### Locating the biaxial strain in the (001) plane that yields a desired mean nearest-neighbour distance for Ge (diamond)

The aim is a mean nearest-neighbour distance of 2.5060 Å (tolerance 0.0008 Å) for Ge (diamond), to be reached by varying the biaxial strain in the (001) plane. Calculations use PBE in CP2K 2026.2. The accessible settings are restricted to 0, +0.5, +1 and +1.5 %.

Starting from +1.5 %, the calculation gives 2.5165 Å. The value obtained so far is too high. It is known that stretching a crystal usually moves its atoms apart, so the search moves to +1 % and obtains 2.5111 Å. The last two results, joined by a straight line, meet the target at roughly +0.53 %. At +0.5 %, the nearest setting, the calculation yields 2.5057 Å. The search is complete after three runs, since this value matches the target within the tolerance.